Crystals that contain magnesium with a chosen density

Search among 11 crystals that contain magnesium for a density of 3.078 g/cm³, within 0.200 g/cm³. Each density is calculated separately, with PET-OMat-S in UPET.

The table gives the mean atomic mass, known for all candidates.

| candidate | mean atomic mass (u) |
|---|---|
| Mg5Te2S3 (R3m) | 47.29 |
| Mg3Cu3SeS5 (P3m1) | 41.90 |
| La6MgIn (Cm) | 121.57 |
| Mg2CdHg3O6 (P3m1) | 71.57 |
| MgVBiO5 (P2_1/c) | 45.53 |
| SrMg2As2 (P-3m1) | 57.21 |
| Cs2MgCdBr6 (P-3m1) | 88.20 |
| MgAu3 (Cu3Au type) | 153.80 |
| Mg2AsI (R3m) | 62.61 |
| MgTiIn2N4 (P-6m2) | 44.73 |
| BaMg2PbSb (Pmm2) | 102.98 |

The choice rests on earlier results for crystals that contain magnesium. In these, the mean atomic mass and the density mostly rise together. Start with SrMg2As2. Result: 3.719 g/cm³. Too high. Next comes a crystal with a lower mean atomic mass, Mg5Te2S3 (47.29 u). Result: 2.880 g/cm³. This is the crystal that was sought.